**Finding the share of Se replaced by Te that gives BeSe (zinc blende) a set lattice parameter a**

At which share of Se replaced by Te does BeSe (zinc blende) reach a lattice parameter a of 5.60 Å, within 0.02 Å? PET-OMat-S calculations in UPET answer this. Only the settings 0, 16.7, 50, 83.3 and 100 % are available for runs.

At 50 %: 5.42 Å. Too low, so a probe at 16.7 % follows and gives 5.26 Å.

A linear estimate puts the target at about 87 %, so 83.3 % is next and gives 5.59 Å. This lies within the tolerance. Done after three runs.